The aim is to find the biaxial strain in the (0001) plane at which Si3GeC (R3m) has a volume per atom of 17.524 Å³, to within 0.070 Å³. Runs are made with rev-vdW-DF2 in CP2K. The available settings are 0, +1.2, +2.4 and +3.6 %. Runs at other values are not possible.

A first calculation at +2.4 % gives 17.707 Å³. Current value: too high. Because stretching a crystal usually gives it more volume, the search moves toward 0 %. Result: 17.023 Å³. Drawing a straight line through the last two points puts the target near +1.8 %. We run at +1.2 %, the closest setting, and get 17.362 Å³. Settings +1.2 % and +2.4 % are neighbours, and their results bracket 17.524 Å³. Neither is close enough. The nearest result comes from +1.2 % (17.362 Å³). Linear interpolation puts the target near +1.8 %.

For reference, here are the runs described above, listed in the order they were done.

```
strain (%)	volume per atom (Å³)
2.4	17.707
0	17.023
1.2	17.362
```